**Identifying which of the crystals that contain cadmium meets a set band gap**

This search looked for a crystal among 12 crystals that contain cadmium whose band gap was 1.94 eV to within 0.10 eV. Each candidate was calculated separately with PBE0@PBE in GPAW. These calculations started from structures that had already been relaxed with r2SCAN.

The table below gives the known mean atomic mass of each candidate.

```
candidate	structure	mean atomic mass (u)
ZnCdSiGeO6	R3	37
CdP2	I4_122	58
Mg3Zn3Cd2S8	Cmm2	47
Cd4SeS3	Amm2	78
Tl2CdSe2O6	R-3m	70
Cd4TeSeS2	P1	90
ZnCd2HgTe4	P3m1	125
CsCdBr3	P6_3/mmc	97
K2CdSe2O6	R-3m	40
Zn3Cd3Te5Se	P3m1	104
BaCdAsF	P4/nmm	86
Mg2Cd4Te5S	Cm	97
```

For crystals that contain cadmium, earlier results indicated that band gap mostly fell as mean atomic mass rose, with a higher mean atomic mass giving a smaller band gap. Candidates were chosen accordingly.

The search began with ZnCdSiGeO6, whose band gap came out as 4.95 eV. Since the last result exceeded the target, Cd4TeSeS2 was tried next, as its mean atomic mass of 90 u was higher. It gave 2.00 eV. This crystal met the tolerance, and the search ended with it. In total, two runs were made.